A survey of crystals of two elements for a target minimum direct gap

The question is which of 12 crystals of two elements has a minimum direct gap of 3.32 eV, to within 0.10 eV. The minimum direct gap is calculated for one candidate at a time with FLEUR at the PW91 level. The geometries used here are those obtained from an earlier relaxation with PBEsol.

Each candidate's mean atomic mass is known from the outset and appears in the table that follows.

```
candidate             mean atomic mass (u)
SiC (zinc blende)                     20.0
AlSb (zinc blende)                    74.4
TiO2 (fluorite)                       26.6
Si3N4 (I-43d)                         20.0
ZnF2 (rutile)                         34.5
Li2Te (antifluorite)                  47.2
CaTe (NiAs type)                      83.8
BeSe (zinc blende)                    44.0
ZnSe (wurtzite)                       72.2
RbBr (CsCl type)                      82.7
MgF2 (rutile)                         20.8
AlAs (wurtzite)                       51.0
```

Among crystals of two elements, a higher mean atomic mass has generally gone together with a smaller minimum direct gap in earlier results. The search makes use of this.

1. First in line is ZnSe, with a calculated minimum direct gap of 1.36 eV.
2. This is too low, so a crystal with a lower mean atomic mass is taken next: Li2Te, whose mean atomic mass is 47.2 u. It gives 3.26 eV.

This crystal therefore meets the requirement, and the search is complete.